The aim is to find the biaxial strain in the (001) plane at which CdCu2GeSe4 (I-42m) has a strain normal to the plane of 1.4 %, to within 0.3 %. Calculations use PBEsol in CP2K. The setting can take the values -2, -1, +1 and +2 %, and runs at intermediate settings are not possible.

The search begins at +1 %, which gives −1.4 %.

The current result is too low, and a crystal that is stretched in a plane usually gets thinner across it. The search accordingly continues with −2 % and obtains 2.7 %.

A linear estimate from the last two runs puts the target near −1.0 %. We run at −1 %, the closest available setting, and obtain 1.3 %.

That meets the target of 1.4 % within the tolerance. The search ends after three runs.